Among 14 crystals that contain oxygen, one with a volume per atom of 23.56 Å³, within 0.50 Å³, is sought. Calculations with MACE-MPA-0+D3(BJ) in MACE 0.3.16 are run one candidate at a time.

For each candidate, the known mean atomic mass is shown in the table.

```
candidate              mean atomic mass (u)
Y2AlGaO6 (R-3)                        37.05
TaNbO5 (P2_1/m)                       50.55
Ba2ZrPbO6 (Fm-3m)                     66.91
AlInCu2O4 (P2/m)                      41.61
Y2TaNbO8 (C222)                       48.30
Zr2HfTiO8 (I-4)                       44.73
SrTiO3 (R3c)                          36.70
Rb2Sn2O3 (R-3m)                       65.19
Si2SnCO8 (Imm2)                       26.24
CsAgO (Cmcm)                          85.59
MgZnSiO4 (I2_12_12_1)                 25.97
SnO2 (P4_2/nmc)                       50.24
SnSiO4 (Cmmm)                         35.13
LaYO3 (P-3m1)                         55.16
```

Among crystals that contain oxygen, a higher mean atomic mass mostly goes with a larger volume per atom. This follows from earlier results and guides the search.

1. First, Si2SnCO8 is calculated. The result is 10.36 Å³.
2. Since the value is too low, we move to a higher mean atomic mass. The candidate is Rb2Sn2O3 (65.19 u), which gives 23.82 Å³.

The value fits the target within the tolerance. The search ends after two runs.